## The bulk modulus of crystals that contain magnesium: a screening study

Calculations with MACE-MPA-0 in MACE are made one candidate at a time to find which of 11 crystals that contain magnesium has a bulk modulus of 92.3 GPa, within 3.0 GPa. Values of mean nearest-neighbour distance for all candidates are available from previous calculations:

| candidate | mean nearest-neighbour distance (Å) |
|---|---|
| Mg3Cd5O8 (Pm) | 2.075 |
| MgZrAl2O6 (P4/mmm) | 1.969 |
| MgZnGe2Sb4 (I-4) | 2.696 |
| MgZn4CuO6 (P3m1) | 1.989 |
| Mg2Cd6Se5S3 (Cm) | 2.588 |
| CaMg5W2O12 (P-1) | 1.982 |
| MgCd2SnO4 (Pmm2) | 2.096 |
| Mg6TeSe5 (P31m) | 2.615 |
| MgCdO2 (Pm) | 2.044 |
| MgInPO5 (P2_1/c) | 1.717 |
| MgSe (rock salt) | 2.750 |

Earlier results for crystals that contain magnesium show that a larger mean nearest-neighbour distance mostly comes with a lower bulk modulus. This trend guides the choice of candidates. First, MgCd2SnO4 is calculated. Its bulk modulus is 52.0 GPa. Too low. Moving to a smaller mean nearest-neighbour distance, the next candidate is MgZrAl2O6 (1.969 Å), with a result of 192.0 GPa. Drawing a straight line through the two latest results gives a mean nearest-neighbour distance of roughly 2.059 Å. Among the candidates left, MgCdO2 (2.044 Å) is closest and gives 94.2 GPa. The search ends here, since this crystal meets the target within the tolerance.